At which biaxial strain in the (001) plane does the minimum optical phonon frequency of ScAl2InN4 (I-4) reach 174.59 cm⁻¹, within 0.50 cm⁻¹? Calculations with PBEsol in Quantum ESPRESSO answer this question. Only the following settings are available for the runs: -3, -2, -1 and 0 %.

With the first setting, 0 %, the value is 185.34 cm⁻¹.

A value that is too high, from a first run at an extreme setting, leaves settings on one side only. Next in line was -2 %, which gave 178.40 cm⁻¹.

Drawing a straight line through the last two results puts the target near -3.1 %, so the next run is at -3 %. It gives 174.47 cm⁻¹.

The target of 174.59 cm⁻¹ is met within the tolerance, and no further runs are needed.